### Setting the minimum direct gap of Li3BiS3 (R3c) by varying the pressure

We search for the pressure that sets the minimum direct gap of Li3BiS3 (R3c) to 2.19 eV within 0.03 eV. Each run uses PBEsol in ABINIT. Calculations are available only at 0, 5, 10, 15 and 20 GPa.

The initial setting is 10 GPa. It yields 2.30 eV. The result lies above the target. A second run at 15 GPa is needed to find the direction. It yields 2.21 eV. It matches 2.19 eV within the tolerance. The search ends after two runs.